Among 9 crystals that contain aluminium, we search for one with an effective hole mass of 0.5 mₑ, within 0.1 mₑ. Candidates are calculated one at a time with r2SCAN in GPAW 26.7.0. The table lists the band gap of the candidates, taken from earlier calculations.

| candidate | structure | band gap (eV) |
|---|---|---|
| Al5Ga2In3As10 | Pm | 1.05 |
| AlGaIn2As4 | P-42m | 0.76 |
| KAlF4 | I-4m2 | 7.54 |
| LaLuAl2O6 | R32 | 5.41 |
| TaAlPb2O6 | Fm-3m | 3.17 |
| Al4SbAs3 | P3m1 | 1.09 |
| AlBP2 | P-4m2 | 0.96 |
| Sr4Al3GaSi4H4 | P3m1 | 0.68 |
| Al6Sb4AsP | Pm | 0.93 |

For crystals that contain aluminium, earlier results show band gaps and effective hole masses rising together in most cases, and the choice of candidates follows this.

The first candidate is Al4SbAs3, with an effective hole mass of 0.3 mₑ. Too low, so we move to a larger band gap: TaAlPb2O6, with 3.17 eV, gives 0.5 mₑ. The result meets the target of 0.5 mₑ within tolerance, and the search ends with this crystal after two runs.